### Which of the crystals that contain gallium meets a set band gap

We search 9 crystals that contain gallium for one with a band gap of 0.49 eV, within 0.07 eV, computing candidates one by one with PBE in VASP. From earlier calculations, the formation energy of every candidate is already known:

| candidate | structure | formation energy (eV/atom) |
|---|---|---|
| ScGaAs2 | R3m | -0.5431 |
| GaB3Sb2P2 | R3m | 0.0978 |
| Ga4As3P | Pmm2 | -0.3588 |
| Ga6InSb4As3 | R3m | -0.1821 |
| Al4GaBN6 | Cm | -1.0624 |
| GaIn3Bi4 | P-43m | 0.0126 |
| GaInCu2O4 | P2/m | -1.2042 |
| GaBi | P4/mmm | 0.0839 |
| YGaN2 | I4_1/amd | -0.7812 |

For crystals that contain gallium, earlier results mostly pair a higher formation energy with a smaller band gap. Candidates are picked with this in mind. The first candidate is Ga6InSb4As3, with a band gap of 0.00 eV. With the result too low, we turn to ScGaAs2, which has a lower formation energy (-0.5431 eV/atom). Result: 0.71 eV. A linear estimate based on the last two results gives a formation energy of about -0.4312 eV/atom. Of the remaining crystals, Ga4As3P is closest at -0.3588 eV/atom, and its result is 0.46 eV. Here the search ends, since this is the crystal that was looked for.